## Finding the biaxial strain in the (001) plane at which AlCuTe2 (I-42d) has the wanted volume per atom

The question for AlCuTe2 (I-42d) is at which biaxial strain in the (001) plane its volume per atom reaches 27.313 Å³, within 0.040 Å³. We answer it with r2SCAN calculations in the unnamed code. We can run the calculation at -2.4, -1.6, -0.8 and 0 %, but not at settings between these values.

The search begins at 0 %, with a result of 27.395 Å³. Our current value was too high. Physics helps here: stretching a crystal usually gives it more volume. That fixes the side of the next setting, −0.8 %, and the run there gave 27.198 Å³. Settings −0.8 % and 0 % sit next to each other and their results enclose the target of 27.313 Å³. Neither is close enough to count. The nearer one is 0 %, which gave 27.395 Å³. Drawing a straight line between the two results, the target would be met at roughly −0.33 %.